At which biaxial strain in the (001) plane does the density of Ta3VO10 (Pm) come to 6.22 g/cm³, within 0.01 g/cm³? We determine this with PET-OMat-S in UPET 0.3.1. The available settings are 0, +1.2, +2.4 and +3.6 %, and no others.

A first calculation at +2.4 % gives 6.31 g/cm³. So far the result is too high, and stretching a crystal usually lowers its density. The search therefore continues with +3.6 % and obtains 6.22 g/cm³. The result meets the target within the tolerance, and the search stops after two runs.